Which of 13 films with (11-20) faces that contain copper has a work function of 4.411 eV, within 0.020 eV? Candidates are calculated one at a time with PBEsol in GPAW 26.7.0. Previous calculations give these mean nearest-neighbour distances for the candidates.

| candidate | crystal structure | film | mean nearest-neighbour distance (Å) |
|---|---|---|---|
| CoCu2(11-20) | CdI2 type | 5.0 Å | 2.3785 |
| Al2GaCu2(11-20) | P3m1 | 8.2 Å | 2.4739 |
| Cu2Ag(11-20) | P-3m1 | 6.7 Å | 2.4942 |
| Al4CuPt(11-20) | R-3m | 6.2 Å | 2.4709 |
| TiAl3Cu(11-20) | P3m1 | 4.2 Å | 2.5571 |
| Al3CuAg(11-20) | P3m1 | 8.4 Å | 2.5276 |
| CoCu(11-20) | R-3m | 8.6 Å | 2.3895 |
| NiCu(11-20) | R-3m | 6.2 Å | 2.3939 |
| Al2Cu3Sn(11-20) | – | 8 Å, Sn at the surface | 2.4865 |
| AlCu(11-20) | R-3m | 6.9 Å | 2.5324 |
| CdCuS2(11-20) | P3m1 | 5.7 Å | 2.2708 |
| Li4AlCu2Ag(11-20) | R-3m | 10.6 Å | 2.5155 |
| CuAuSnBi(11-20) | P3m1 | 6.5 Å | 2.6743 |

For films with (11-20) faces that contain copper, past results show a larger mean nearest-neighbour distance usually together with a smaller work function. Candidates are picked accordingly.

A first calculation on CdCuS2(11-20) returns 5.617 eV.

With the value too high, Al3CuAg(11-20) comes next for its larger mean nearest-neighbour distance of 2.5276 Å, and it gives 4.522 eV.

A linear estimate from the last two results places the target near a mean nearest-neighbour distance of 2.5536 Å. The closest remaining candidate is TiAl3Cu(11-20) (2.5571 Å), which gives 4.182 eV.

The two most recent results, joined by a straight line, point to a mean nearest-neighbour distance of roughly 2.5372 Å. AlCu(11-20), with 2.5324 Å, is the nearest remaining candidate, and its calculation gave 4.405 eV.

After four runs, AlCu(11-20) hits the target of 4.411 eV with 4.405 eV.